Search for a target surface energy among films that contain gallium

We search 9 films that contain gallium for a surface energy of 1.50 J/m², allowing a tolerance of 0.04 J/m². Each candidate is treated individually with SevenNet at the SevenNet-0+D3(BJ) level. Previously calculated values of the mean nearest-neighbour distance are available for all candidates and are reported in the table that follows.

```
candidate          crystal structure    film  mean nearest-neighbour distance (Å)
Al4GaSb2P3(11-20)                R3m   8.1 Å                                 2.42
Ga2In3Sb5(100)                    C2  15.1 Å                                 2.76
TaGaO4(010)                     P2/c  16.7 Å                                 1.92
GaAlSb2(11-20)                  P3m1   8.7 Å                                 2.64
AlGa4As5(11-20)                  R3m   4.0 Å                                 2.44
Al2GaAsP2(010)                  Imm2   5.9 Å                                 2.35
GaInO3(0001)                     R-3   4.7 Å                                 2.01
Sc2GaN3(010)                    Immm   6.7 Å                                 2.17
Al2Ga2InP5(100)                 Imm2   5.9 Å                                 2.36
```

Within films that contain gallium, a larger mean nearest-neighbour distance has mostly been found together with a lower surface energy in previous results, and this observation informs which candidate is examined next.

The search starts with Al2Ga2InP5(100), which gives 0.99 J/m². With the result too low, GaInO3(0001) is selected for its smaller mean nearest-neighbour distance (2.01 Å). Its calculated value is 1.41 J/m². From a straight line through the last two results, a mean nearest-neighbour distance of about 1.93 Å is expected to meet the target. The remaining candidate nearest to this is TaGaO4(010), at 1.92 Å, giving 1.53 J/m². This identifies the crystal sought, and no further candidates need to be examined.